The question is which of 14 films with (010) faces has a work function of 4.231 eV, within 0.080 eV. The work function is calculated with LDA in SIESTA, one candidate at a time.

Earlier calculations give the mean nearest-neighbour distance for every candidate. The table lists them.

\begin{tabular}{lrrr}
\hline
candidate & crystal structure & film & mean nearest-neighbour distance (Å) \\
\hline
Zr3CN2(010) & Immm & 9.3 Å & 2.20 \\
IrWO4(010) & Cmmm & 6.7 Å & 1.95 \\
NiPtSi2(010) & Pmc2\_1 & 17.6 Å & 2.30 \\
TiNbMo2(010) & Imm2 & 6.6 Å & 2.63 \\
MnFe2Co3(010) & – & 12 Å, Mn at the surface & 2.36 \\
TiAl2(010) & Cmmm & 6.0 Å & 2.70 \\
NiPdSi2(010) & Pmn2\_1 & 10.9 Å & 2.32 \\
FeNiPd(010) & Imm2 & 8.8 Å & 2.45 \\
ZrHf3O8(010) & Cmmm & 3.5 Å & 2.02 \\
GeSn(010) & – & 8 Å, Ge at the surface & 2.70 \\
ZnNiS4(010) & P2\_1/c & 11.4 Å & 2.18 \\
Li2RuSb2(010) & Cmcm & 7.0 Å & 2.71 \\
Ta2VCN2(010) & Amm2 & 13.4 Å & 1.96 \\
Hf4ZnSn(010) & C2/m & 3.6 Å & 2.79 \\
\hline
\end{tabular}

Among films with (010) faces, a larger mean nearest-neighbour distance mostly goes with a smaller work function. Earlier results show this. The search uses it as a guide.

FeNiPd(010) is calculated first. It gives 4.641 eV. The last result is too high. A crystal with a larger mean nearest-neighbour distance is next. This is TiAl2(010), with a mean nearest-neighbour distance of 2.70 Å. It gives 4.177 eV. The tolerance is met. This crystal is the result of the search.